We want the strain along [001] under uniaxial stress that brings the mean nearest-neighbour distance of Sc2GaN3 (I4/mmm) to 2.08 Å, to within 0.01 Å. Calculations with PBEsol in Quantum ESPRESSO are used to find it. The workflow can run calculations only at -4.5, -3, -1.5 and 0 %.

A first run at 0 % yields 2.15 Å. So far the result is too high, and stretching a crystal usually moves its atoms apart. The search therefore moves to -3 %, on the side that corrects this, and obtains 2.08 Å. This meets the target within the tolerance, and the search is complete after two runs.